For ZnH6C2 (P2_1/c), the pressure giving a lattice parameter a of 6.79 Å within 0.02 Å is located by calculations with rVV10 in the unnamed plane-wave code. Calculations are available only at the following settings: 0, 1, 2 and 3 GPa.

At 0 GPa, the first run yields 7.00 Å. It is known that pressure usually shortens the lattice parameters. As the value was too high, the search moved to 2 GPa, and the result was 6.64 Å.

Linear estimation from the last two runs places the target near 1.2 GPa. The closest available setting, 1 GPa, gives 6.79 Å. The result agrees with the target of 6.79 Å within the tolerance, so no further runs were made.